### Determination of the strain along [1-100] under uniaxial stress at which WS2 (R3m) attains a specified volume per atom

Calculations with SCAN+rVV10 in VASP are used to establish the strain along [1-100] under uniaxial stress that gives WS2 (R3m) a volume per atom of 17.83 Å³, to within 0.02 Å³. The available settings are restricted to -1.2, 0, +1.2 and +2.4 %.

At 0 %, a value of 17.97 Å³ is obtained. So far the value is too high. It is known that stretching a crystal usually gives it more volume, and the search is therefore moved to -1.2 %, where 17.84 Å³ results. The result agrees with the target, 17.83 Å³, to within the tolerance. The search is therefore stopped.